Finding the share of O replaced by N that gives Nb4O5 (P4_2/nmc) a target lattice parameter a

The goal is the share of O replaced by N that brings the lattice parameter a of Nb4O5 (P4_2/nmc) to 6.6230 Å, within 0.0005 Å. We calculate with HSE06 in the unnamed code. A run is possible at 0, 2.5, 5 and 10 %, and at no setting in between or beyond.

We start at 2.5 % and obtain 6.6314 Å. The result exceeds the target. To learn which way to move, we add a run at 0 % and get 6.6332 Å. The value moves away from the target. We switch direction and run at 5 %, which yields 6.6289 Å. From a linear estimate through the last two points, the target lies near 11.9 %. We take 10 %, the nearest setting, and get 6.6231 Å. This lies within the tolerance, so the search stops.